Band gap of Al2Ga2GeO8 (C2/m) as a function of strain along [001] under uniaxial stress

Target: a band gap of 2.983 eV (within 0.007 eV) for Al2Ga2GeO8 (C2/m). The strain along [001] under uniaxial stress is varied and each setting is calculated with PBEsol in Quantum ESPRESSO. Calculations are available only at -1, 0, +1 and +2 %.

The first run, at 0 %, gives 3.025 eV. This is too high, and one run does not show which way to go, so a second run is made at +2 %. It gives 2.927 eV. Drawing a straight line through the last two runs puts the target near +0.9 %. The closest available setting is +1 %, which gives 2.979 eV. The result meets the target of 2.983 eV within the tolerance. The search is complete.